## Crystals that contain manganese screened by net spin moment per atom

The question was which of 12 crystals that contain manganese had a net spin moment per atom of 1.92 μB, within 0.08 μB. It was answered by AM05 calculations in VASP, one candidate after another. The structures used here had first been relaxed with PBEsol.

Before the search, the density of states near the Fermi level of each candidate was already known from earlier calculations:

```
candidate   structure  DOS within 0.2 eV of the Fermi level (states/eV per atom)
Mn2FePt         F-43m                                                        1.2
Hf2VMn4W         R-3m                                                        0.7
MnCoB2          I-4m2                                                        0.6
BaMn2As2       I4/mmm                                                        0.7
Mn2Te3           R-3c                                                        0.8
MnFePdPt         Cmmm                                                        1.0
Mn3FeNiPd3       Imm2                                                        0.8
MnNi2Si       Heusler                                                        0.7
MnFe2Co2         Fmm2                                                        1.4
MnFeNiPt         Cmmm                                                        1.3
Mn2P            P-62m                                                        0.9
Mn3Ge        P6_3/mmc                                                        1.3
```

In earlier results for crystals that contain manganese, those with a higher density of states near the Fermi level mostly also had a larger net spin moment per atom, and this trend guided the search.

The first candidate was BaMn2As2, with a net spin moment per atom of 0.70 μB. The result was below the target, and the next candidate was chosen with a higher density of states near the Fermi level. This was Mn2FePt (1.2 states/eV per atom), which gave 1.94 μB. This crystal met the target of 1.92 μB and was therefore the one sought.